Picking a candidate from crystals of space group P-6m2 by maximum atomic spin moment

Among 8 crystals of space group P-6m2, we want one whose maximum atomic spin moment is 0.78 μB, within 0.10 μB. The maximum atomic spin moment is calculated for each candidate in turn, with optB88-vdW in SIESTA. Earlier calculations give the following volume per atom for each candidate.

| candidate | volume per atom (Å³) |
|---|---|
| VMoSe4 | 21.200 |
| MoPI | 25.272 |
| Mn2TeS | 19.757 |
| ZrVTe2S2 | 23.095 |
| CrPI | 25.634 |
| Mn2TeSe | 21.499 |
| ScV2IN2 | 14.426 |
| VMoS4 | 18.030 |

Earlier work on crystals of space group P-6m2 gives a useful rule of thumb: larger volume per atom, mostly larger maximum atomic spin moment. That is what steers the next pick.

Starting with VMoSe4, we get a maximum atomic spin moment of 1.04 μB. Too high. Next is VMoS4, whose volume per atom is smaller at 18.030 Å³, and it gives 0.77 μB. So this is the one, and the search ends here.